# Targeting a prescribed formation energy of VW2Si6 (C2/m) via the share of Si replaced by Ge

At which share of Si replaced by Ge does VW2Si6 (C2/m) attain a formation energy of -0.4166 eV/atom (tolerance 0.0300 eV/atom)? This is addressed with PBEsol calculations performed in the unnamed plane-wave code. Calculations are available only at the following settings: 0, 33.3, 50, 83.3 and 100 %.

The first setting, 33.3 %, yields -0.3358 eV/atom. The result is above the target. A single run does not indicate the direction, so 0 % is tested next, giving -0.4856 eV/atom. The target of -0.4166 eV/atom falls between the results of the adjacent settings 0 % and 33.3 %, and neither result lies within the tolerance, so no setting qualifies. The best available is 0 %, giving -0.4856 eV/atom. Interpolating linearly gives an estimate of about 15 %.